# Biaxial strain in the (001) plane as a means of setting the volume per atom of Ta2SbAsO8 (P1)

The aim here is to find the biaxial strain in the (001) plane for which Ta2SbAsO8 (P1) has a volume per atom of 13.276 Å³, within 0.030 Å³, using PBEsol calculations in VASP 6.6.1. Runs are limited to -1.5, -0.75, 0, +0.75 and +1.5 %, and no intermediate settings are available.

Starting at 0 %, we obtain 13.010 Å³.

Physically, stretching a crystal usually gives it more volume. As the value so far is too low, the next run was made with +1.5 %, which yields 13.273 Å³. At +1.5 % we obtain 13.273 Å³, which meets the target. In total, two runs were needed.